To find the biaxial strain in the (100) plane at which Mg2CdO3 (C2/m) has a minimum direct gap of 2.261 eV (within 0.005 eV), I ran PBEsol calculations in VASP. We can run the calculations at -1.5, -0.75, 0, +0.75 and +1.5 % and at no other setting.

The first run is at 0 % and gives 2.289 eV. The value is above the target. With a single point the direction is unknown, so I tried +0.75 % next, which gives 2.263 eV. That is within the tolerance, so the search stops here.